Matching a required bulk modulus within a set of crystals that contain hafnium

The task is to find which of 14 crystals that contain hafnium has a bulk modulus of 218.62 GPa, within 6.00 GPa. The bulk modulus is calculated for one candidate at a time with PET-MAD-S 1.6 in UPET.

Earlier calculations give the mean nearest-neighbour distance of each candidate, listed below.

```
candidate          mean nearest-neighbour distance (Å)
ZrHfCN (P-6m2)                                   2.272
HfTiN2 (P-3m1)                                   2.188
HfTiCN (P3m1)                                    2.199
HfTa5C6 (P-3m1)                                  2.237
Hf2TiC3 (Cmmm)                                   2.243
HfMo2N3 (P-6m2)                                  2.207
Hf5GeN8 (Pm)                                     1.996
Hf3Ru2 (P6_3/m)                                  2.615
ZrHfIn3Au3 (Fmm2)                                2.989
Hf2Ta3C5 (R-3m)                                  2.254
Hf2Ta2WC5 (Imm2)                                 2.229
HfS (WC type)                                    2.603
YHf2 (R-3m)                                      3.151
HfTi2N3 (I4/mmm)                                 2.103
```

The choice of candidate follows a trend from earlier results for crystals that contain hafnium: where the mean nearest-neighbour distance is larger, the bulk modulus is mostly lower.

The first candidate is YHf2, with a bulk modulus of 60.81 GPa. The result lies below the target. Next is ZrHfCN, whose mean nearest-neighbour distance of 2.272 Å is smaller, and the calculation gives 213.23 GPa. This crystal is the one that was looked for, and the search ends after two runs.